### A prescribed density for SrCoO3 (cubic perovskite) and the biaxial strain in the (001) plane required to reach it

The following question is considered: at which biaxial strain in the (001) plane is a density of 5.96 g/cm³ obtained for SrCoO3 (cubic perovskite), within 0.01 g/cm³? It is answered by calculations with PBEsol in VASP 6.6.1. The settings open to calculation are restricted to -1, -0.5, 0, +0.5 and +1 %.

A first calculation is made at 0 %, giving 6.02 g/cm³.
Because the current result is too high and stretching a crystal usually lowers its density, the search proceeds to +0.5 %. The value found there is 5.99 g/cm³.
A straight line through the last two runs reaches the target at about +1.00 %. The nearest available setting is +1 %, which gives 5.96 g/cm³.
This is within the tolerance, and the search ends.